For Ce3ZrO8 (C2/c), which biaxial strain in the (010) plane brings the minimum direct gap to 1.92 eV, within 0.01 eV? We calculate it with PBEsol, using VASP. The available runs are at 0, +1.2, +2.4 and +3.6 % only.

The first calculation is at 0 %, and it gives 1.95 eV. The first run used an end of the available range and gave a value above the target. Only settings on one side remain, so +1.2 % is run next. It gives 1.92 eV. That lands within the tolerance around the target 1.92 eV, and we stop.